Dependence of the maximum zone-centre phonon frequency without LO shift of GaAs (zinc blende) on pressure

The aim is to find the pressure at which the maximum zone-centre phonon frequency without LO shift of GaAs (zinc blende) reaches 268 cm⁻¹, within 1 cm⁻¹. This is determined by calculations with PBEsol in GPAW. The admissible settings for a run are limited to 0, 1, 2 and 3 GPa.

At 1 GPa, the first run yields 272 cm⁻¹.

Since the value is too high and its dependence on the setting is not yet known, a further run is made at 3 GPa. It gives 281 cm⁻¹.

A straight line through the last two runs reaches the target at about 0.1 GPa. The nearest available setting, 0 GPa, gives 268 cm⁻¹.

As this is within the tolerance of the target value, no further runs were made. The search required three runs.